Search among crystals of four elements for a given formation energy

A crystal with a formation energy of −0.51 eV/atom (tolerance 0.10 eV/atom) is sought among 11 crystals of four elements. Each candidate is calculated in turn, using AM05 in SIESTA. For reference, the mean nearest-neighbour distance of each candidate, known from previous calculations, is tabulated here.

| candidate | structure | mean nearest-neighbour distance (Å) |
|---|---|---|
| Ta2NbWGe8 | Pmmm | 2.73 |
| TaAlPb2O6 | Fm-3m | 2.11 |
| CsLiMoO4 | F-43m | 2.03 |
| LiYCu2P2 | P-3m1 | 2.45 |
| GaBSbAs | P3m1 | 2.27 |
| LiCuRu2O6 | R32 | 1.91 |
| InAg9GeBi | P3m1 | 2.90 |
| ZrSi6Ge3C4 | R3m | 2.08 |
| NiPd3Si2Ge2 | Pm | 2.41 |
| Ta2W2Si7Ge | Imm2 | 2.64 |
| Y2ZrHf2Ti3 | Fmm2 | 2.96 |

The selection was guided by earlier results for crystals of four elements, according to which those with a larger mean nearest-neighbour distance mostly have a higher formation energy.

The search begins with TaAlPb2O6, which gives −2.25 eV/atom. The value falls short of the target. A larger mean nearest-neighbour distance is chosen, that of Ta2NbWGe8 (2.73 Å), giving −0.23 eV/atom. The target corresponds, by a straight line through the two latest results, to a mean nearest-neighbour distance of about 2.64 Å. Ta2W2Si7Ge is closest at 2.64 Å. It gives −0.47 eV/atom. With this result the search ends, since this crystal is the one being looked for.